For ZrHf2Se4S2 (Cm), we look for the pressure that brings the lattice parameter a to 13.4107 Å, allowing a tolerance of 0.0500 Å. Each run is an r2SCAN+D3(BJ) calculation in VASP. We are restricted here to a fixed set of settings, namely 0, 2, 4 and 8 GPa.

We start with 4 GPa and obtain 13.1559 Å. We know that pressure usually shortens the lattice parameters. With the current value too low, this points to 2 GPa as the next setting, and the run there gives 13.3947 Å. With this, the target of 13.4107 Å is met within the tolerance, and we stop.